# Maximum zone-centre phonon frequency without LO shift among crystals of space group R3m

Target: maximum zone-centre phonon frequency without LO shift of 405 cm⁻¹, tolerance 20 cm⁻¹, among 10 crystals of space group R3m. Maximum zone-centre phonon frequency without LO shift is computed per candidate, using r2SCAN in the unnamed plane-wave code.

Available beforehand: mean atomic mass for every candidate.

| candidate | mean atomic mass (u) |
|---|---|
| Al5As3P2 | 42.2 |
| ZnInAsSe | 83.5 |
| Al4SbAsP2 | 45.8 |
| Mg4CdSe2S3 | 46.4 |
| HfVWC2 | 87.5 |
| Sc3AlInN5 | 34.7 |
| RbKNb2O6 | 40.6 |
| CdPbTeSe | 131.5 |
| ScZnAsSe | 66.1 |
| Cd5Te2SeS2 | 96.0 |

For crystals of space group R3m, a higher mean atomic mass has mostly gone with a lower maximum zone-centre phonon frequency without LO shift in earlier results. That trend steers the selection.

1. First candidate: Al5As3P2. Maximum zone-centre phonon frequency without LO shift: 460 cm⁻¹.
2. The result is above target, so Mg4CdSe2S3, with a higher mean atomic mass of 46.4 u, is next. It gives 395 cm⁻¹.

The result is close enough to 405 cm⁻¹, so this crystal is the one. Search finished.